The aim here is to find the thickness of a film with (11-20) faces at which the ionisation energy of MgGeN2 (P3m1) comes to 5.81 eV, within 0.02 eV. Each step is an HSE06@PBE calculation run in GPAW. The geometries used here come from an earlier relaxation with PBEsol. Since calculations could be done at 4.8, 6.4, 8 and 9.6 Å only, the question must be answered among these values.

Starting at 4.8 Å, we find 6.08 eV.

The first run used a setting at the end of the available range, and its result was too high. Only settings on one side therefore remain, and the next to try is 8 Å, which gives 5.81 eV. We have thus reached 5.81 eV within the tolerance, and the search finishes here.